# Dependence of the volume per atom of WC (P-6m2) on biaxial strain in the plane normal to [001]

The search described here concerns the biaxial strain in the plane normal to [001] at which the volume per atom of WC (P-6m2) attains 10.46 Å³, allowing a deviation of 0.03 Å³. It relies on calculations with PBE, run in the unnamed plane-wave code. Results can be obtained at -4.73, -0.37, 0 and +3.69 %, and at no other settings.

An initial calculation at 0 % yields 10.53 Å³.
The result so far is too high. The relation that stretching a crystal usually gives it more volume determines the side on which the search continues, and the calculation at -0.37 % yields 10.46 Å³.
With this result the target of 10.46 Å³ is met within the tolerance, and the search is complete.